## How the biaxial strain in the (100) plane controls the volume per atom of Sr3Ni2O5 (Immm)

We want to know the biaxial strain in the (100) plane for which the volume per atom of Sr3Ni2O5 (Immm) comes to 13.504 Å³ within 0.040 Å³. Calculations with PBE, carried out in Quantum ESPRESSO, will tell us. The set of possible settings is fixed: runs can be made at -2.4, -1.2, 0, +1.2 and +2.4 %, but not at any other value.

We begin with a run at 0 %, which gives 13.938 Å³. Our current result is too high, and we know that stretching a crystal usually gives it more volume. This tells us which side of the range to search, and the next run, with −2.4 %, gives 13.509 Å³. Since the value now falls within the tolerance, no further runs are needed, and the search finishes after two runs.